The task was to find the biaxial strain in the (110) plane that brought the density of Zr3Au (Pm-3n) to 9.127 g/cm³, within 0.020 g/cm³. Calculations were done with PET-OMat-S in UPET 0.3.1. Runs were possible only at -2, -1, 0, +1 and +2 %.

The search began at +2 %, with a result of 9.028 g/cm³. So far the value had been too low. As stretching a crystal usually lowers its density, the search continued at 0 %, where the result was 9.233 g/cm³. Following a straight line through the previous two runs to about +1.0 %, we ran at the nearest setting, +1 %, and obtained 9.130 g/cm³. It was within the tolerance, so the search stopped there.

The following table records each run in the sequence in which it was performed.

```
strain (%)  density (g/cm³)
2                     9.028
0                     9.233
1                     9.130
```